### Identifying a crystal with the target density among crystals of space group I4/mmm

To find a density of 6.893 g/cm³ within 0.300 g/cm³ among 13 crystals of space group I4/mmm, candidates are calculated one at a time with r2SCAN in the unnamed plane-wave code.

Each candidate's mean atomic mass, already known, is listed in the table.

| candidate | mean atomic mass (u) |
|---|---|
| LaAl2N3 | 39.15 |
| Te | 127.60 |
| CaHg2Ge2 | 117.30 |
| Mg | 24.30 |
| BaAg2As2 | 100.58 |
| NbAg3 | 104.13 |
| K | 39.10 |
| Fe | 55.84 |
| As | 74.92 |
| CsH | 66.96 |
| TiPt8 | 178.72 |
| ScAl3 | 31.48 |
| Cu | 63.55 |

For crystals of space group I4/mmm, earlier results indicate that the density is mostly higher where the mean atomic mass is higher. This guides the choice.

1. We start with Mg, whose density comes out as 1.790 g/cm³.
2. The value falls short of the target, so As, with a higher mean atomic mass of 74.92 u, comes next and gives 6.236 g/cm³.
3. This is too low, so a crystal with a higher mean atomic mass follows: BaAg2As2 (100.58 u), which gives 7.093 g/cm³.

This is the crystal sought, and the search ends.